Question: at what biaxial strain in the (0001) plane does the density of Ga2In3As3P2 (R3m) reach 5.12 g/cm³, within 0.01 g/cm³? I answered this with r2SCAN+rVV10 calculations in the unnamed plane-wave code. The setting can only take the values -0.5, 0, +0.5 and +1 %.

At -0.5 % the result is 5.19 g/cm³.

The value so far is too high. Since stretching a crystal usually lowers its density, the next setting to try is 0 %, which gives 5.15 g/cm³.

A straight-line estimate through the last two runs gives about +0.38 %. Running the nearest setting, +0.5 %, yields 5.12 g/cm³.

Within tolerance. The answer is +0.5 %, with 5.12 g/cm³ (three runs in total).